This search looked for a shear modulus of 161.05 GPa, within 3.00 GPa, among 10 crystals of three elements. The shear modulus was computed candidate by candidate with PET-OMAD-S in UPET 0.3.1.

Earlier calculations had already given the mean nearest-neighbour distance for every candidate. These values are shown in the table.

```
candidate	mean nearest-neighbour distance (Å)
WSi3O8 (Immm)	1.80
TiPdSi2 (Pmn2_1)	2.54
Y3ScAg4 (Im-3m)	3.06
Pd2BiAs (P-6m2)	2.68
AuRhPb4 (I422)	2.95
CuAuSn (I4/mmm)	2.67
La4SbP3 (Pm-3m)	3.06
ZrPd4Si (P-6)	2.57
CdHg4S5 (R3m)	2.54
TiAlC2 (P4/mmm)	2.14
```

Among crystals of three elements, a larger mean nearest-neighbour distance had mostly gone with a lower shear modulus in earlier results. The search used this as a guide, within crystals of three elements only.

For Y3ScAg4, the first candidate, the result was 27.81 GPa. Too low. A smaller mean nearest-neighbour distance was sought, and WSi3O8, at 1.80 Å, gave 160.51 GPa. It matched 161.05 GPa within the tolerance, which identified it as the crystal looked for. The search took two runs.